## Screening crystals that contain titanium for a target minimum direct gap

Among 13 crystals that contain titanium, the search looks for a minimum direct gap of 3.621 eV, within 0.060 eV. Each candidate is calculated in turn with PBE+rVV10L in VASP. Before these calculations, each structure was relaxed with PBEsol. The table gives the known mean atomic mass for every candidate.

| candidate | mean atomic mass (u) |
|---|---|
| MgTiO3 (R-3) | 24.0 |
| Ba2SrTi3O9 (Amm2) | 43.3 |
| HfTi3O8 (P-4m2) | 37.5 |
| Ba3ZrTi2O9 (P4/mmm) | 49.5 |
| ZrTi3O8 (P-4m2) | 30.2 |
| ZrTiO4 (Pmc2_1) | 33.8 |
| La2Ti2O7 (Cmc2_1) | 44.1 |
| TiSiN2O (Cc) | 24.0 |
| Ba2HfTiO6 (P4/mmm) | 59.7 |
| Hf3TiO8 (P-4m2) | 59.3 |
| Ti2GaTlS6 (Pmm2) | 56.2 |
| Ti2SiPbO6 (P4/mmm) | 42.7 |
| BaSrHfTiO6 (Pmmm) | 54.7 |

Guide for crystals that contain titanium, from earlier results: a higher mean atomic mass mostly comes with a smaller minimum direct gap. The search starts with BaSrHfTiO6, which gives 2.487 eV. Too low, so next is HfTi3O8, with its lower mean atomic mass (37.5 u). It comes out at 2.242 eV. HfTi3O8 goes the wrong way despite its mean atomic mass. Other factors count too, and the search continues. To bring the value up, MgTiO3 follows, whose mean atomic mass of 24.0 u is lower. Result: 3.611 eV. The match to 3.621 eV identifies this crystal as the one sought. Three runs were made in all.